Selection of crystals of space group Imm2 with a given shear modulus

Among 13 crystals of space group Imm2, a crystal with a shear modulus within 4.00 GPa of 216.16 GPa is sought. Each candidate is calculated in turn with PET-OMat-S, using UPET 0.3.1. The following table gives each candidate with its volume per atom, taken from earlier calculations.

| candidate | volume per atom (Å³) |
|---|---|
| In3SbAs2 | 31.84 |
| MgHg2Te3 | 36.05 |
| Al6Co2NiPtRh2 | 12.92 |
| InFe6Pb5 | 19.79 |
| TaNbMo2 | 16.92 |
| TiTaVB3 | 11.19 |
| SiC3 | 8.16 |
| Ga2In3Sb4As | 32.48 |
| MgCd2Te2S | 31.70 |
| TiTa2VO8 | 11.63 |
| In3SbP2 | 29.49 |
| Zn3TeSeS | 24.31 |
| Ti3MoN2 | 12.50 |

Earlier results for crystals of space group Imm2 show that those with a larger volume per atom mostly have a lower shear modulus. This trend guides the choice of candidates.

For the first candidate, MgHg2Te3, the shear modulus comes out as 13.13 GPa.

Being below the target, this calls for a smaller volume per atom. SiC3, at 8.16 Å³, gives 217.78 GPa.

The crystal matches the target value 216.16 GPa within the tolerance, which ends the search.